This search looks for the strain along a shortest lattice vector under uniaxial stress at which SnS2 (single layer) has an ionisation energy of 7.329 eV, within 0.006 eV. Each run uses HSE06@PBE in GPAW 26.7.0. Geometries were taken from a PBE relaxation done beforehand. Runs are available only at -1.6, -0.8, 0, +0.8 and +1.6 %.

The first run, at 0 %, gives 7.377 eV. The result is too high. To learn the direction, a second run is made at -0.8 %. It gives 7.329 eV. No further runs are needed. The tolerance is met.